Question: for which strain along [100] under uniaxial stress is the transverse strain of Ga3InSbP3 (Pmm2) equal to 0.6 %, within 0.1 %? I settle it with calculations at the PET-OMat-S level in UPET. I can only carry out calculations at -2.4, -1.2, +1.2 and +2.4 % and at no other setting.

At +2.4 % I obtain -0.7 %.
With the value too low, I use the fact that a crystal that is stretched in one direction usually shrinks across it and pick +1.2 % next. This gives -0.3 %.
From the last two points, a straight line gives roughly -1.5 %. The closest setting I can use is -1.2 %, and it gives 0.3 %.
The straight line through the last two runs crosses the target at about -2.4 %. I therefore calculate at -2.4 %, the nearest setting, which yields 0.6 %.
With this I have met the target of 0.6 % after four runs.